One candidate at a time, r2SCAN+D3(BJ)-ATM calculations in the unnamed plane-wave code are used to find which of 12 crystals that contain cadmium reaches a band gap of 1.8 eV, to within 0.1 eV. Prior to these calculations, all structures had been relaxed with r2SCAN. The mean atomic mass, already known, is listed for each candidate:

```
candidate     structure  mean atomic mass (u)
Sr2CdWO6           I4/m                  56.7
Sr2CdWO6          Fm-3m                  56.7
GaCd2AgSe2S2       Fmm2                  78.1
Zn5Cd2Te7           R3m                 103.2
Zn5Cd2S7            R3m                  55.4
Sr2CdWO6           Pmmn                  56.7
Cd3Hg2Se2S3         R3m                  99.3
KCd4As3            R-3m                  89.2
MgCd5SeS5          P31m                  68.8
Al2CdBi2           Cmmm                 116.9
CsCd4As3           R-3m                 100.9
Cd4TeS3            R-3m                  84.2
```

Among crystals that contain cadmium, earlier results indicate that a higher mean atomic mass mostly goes with a smaller band gap. The choice of candidates was guided by this.

The first candidate is Cd3Hg2Se2S3. Its band gap comes out as 0.2 eV. The value falls short of the target. A lower mean atomic mass is chosen, that of GaCd2AgSe2S2 (78.1 u), giving 1.2 eV. A straight line through the last two results puts the target at a mean atomic mass of about 65.4 u. Of those left, MgCd5SeS5 comes nearest (68.8 u) and gives 1.8 eV. This crystal is the one sought, and the search ends here.